**Biaxial strain in the (10-10) plane needed to reach a target maximum zone-centre phonon frequency without LO shift in CdZnS2 (R3m)**

The task is to find the biaxial strain in the (10-10) plane at which CdZnS2 (R3m) has a maximum zone-centre phonon frequency without LO shift of 313.83 cm⁻¹, to within 0.60 cm⁻¹. The calculations use PET-OMat-S in UPET. Calculations are available only at the following settings: -1.5, -1, -0.5 and 0 %.

We begin at 0 %, where the calculation gives 309.29 cm⁻¹. Run one used an extreme setting and fell short of the target. With only one direction left to try, -0.5 % came next and gave 312.72 cm⁻¹. The last step went the right way but not far enough, so the next run goes further, to -1.5 %. It gives 318.58 cm⁻¹. With the target bracketed by the runs at -1.5 % and -0.5 %, the next setting is -1 %, between them. This gives 315.74 cm⁻¹. For this case no setting is good enough. The target of 313.83 cm⁻¹ lies between the results for -1 % and -0.5 %, neighbours in the list of settings, and both miss it by more than the tolerance. -0.5 % comes closest, at 312.72 cm⁻¹, and a straight line through the two results meets the target at about -0.68 %.